For ZnSnO3 (R3c), the goal is a density of 6.629 g/cm³ within 0.010 g/cm³, and rev-vdW-DF2 calculations in CP2K are used to find the biaxial strain in the (0001) plane that achieves it. Runs were possible at -3.6, -2.4, -1.2 and 0 % and at no other settings, which limits the question to these points.

The first run, at -3.6 %, gives 6.808 g/cm³. The value so far was too high. Because stretching a crystal usually lowers its density, the next run used -2.4 %, which gave 6.717 g/cm³. Drawing a straight line through the last two results places the target near -1.2 %. The run at -1.2 %, the nearest possible setting, gives 6.630 g/cm³. This lies within the tolerance, so the search ends here.